### Search for the strain along [001] under uniaxial stress that sets the band gap of Ga3In3As5P (Pmm2)

This section searches for the strain along [001] under uniaxial stress that gives Ga3In3As5P (Pmm2) a band gap of 1.55 eV, with a tolerance of 0.01 eV. All runs use PBEsol0, as implemented in VASP 6.6.1. Structural relaxation was done separately, with r2SCAN, before these calculations. Calculations are available only at -0.75, 0, +0.75 and +1.5 %.

A first calculation at 0 % gives 1.51 eV. The result is too low. With only one point the direction is unknown, so the next run is at -0.75 %, giving 1.55 eV. With this result inside the tolerance, the search is complete after two runs.